Target: a density of 6.083 g/cm³ for AlGaIn2O6 (Cm), within 0.010 g/cm³. Setting: biaxial strain in the (001) plane. Method: PBEsol in VASP. Calculations are available only at -2, -1, 0, +1 and +2 %.

The search begins at 0 %, with a result of 6.018 g/cm³. The value so far is too low. Since stretching a crystal usually lowers its density, the next run uses -2 %. It gives 6.151 g/cm³.

Drawing a straight line through the last two results points to about -1.0 %. At the nearest setting, -1 %, the result is 6.083 g/cm³. The target is reached within the tolerance. In total, three runs were made.